# Screening crystals of three elements for a chosen band gap

I looked for a crystal among 14 crystals of three elements whose band gap is 2.2 eV to within 0.3 eV, computing one at a time with rSCAN in GPAW.

Each candidate's formation energy, from earlier calculations:

| candidate | structure | formation energy (eV/atom) |
|---|---|---|
| Ni2SeS | P3m1 | −0.306 |
| GaInO3 | P6_3/mmc | −1.965 |
| TiSnH6 | Fm-3m | 0.322 |
| CdPbS2 | P3m1 | −0.606 |
| LuYF6 | Fm-3m | −4.369 |
| TlCuS2 | P-4m2 | −0.345 |
| Li3SbS4 | I-43m | −0.864 |
| KLiSe | P4/nmm | −1.389 |
| LiGaS2 | I-42d | −1.207 |
| Hg2SeS | P-4m2 | −0.279 |
| Al4AsP3 | Amm2 | −0.737 |
| Rb3KF4 | Pm-3m | −2.849 |
| HfSnO4 | Cmmm | −2.839 |
| Zn2PI | P3m1 | −0.434 |

For crystals of three elements, previous calculations show formation energy and band gap mostly moving in opposite directions: a higher formation energy, a smaller band gap. The choice follows from that. HfSnO4 goes first and gives a band gap of 3.1 eV. Above the target. A higher formation energy is tried with GaInO3 (−1.965 eV/atom), which gives 2.1 eV. It matches 2.2 eV, which ends the search after two runs.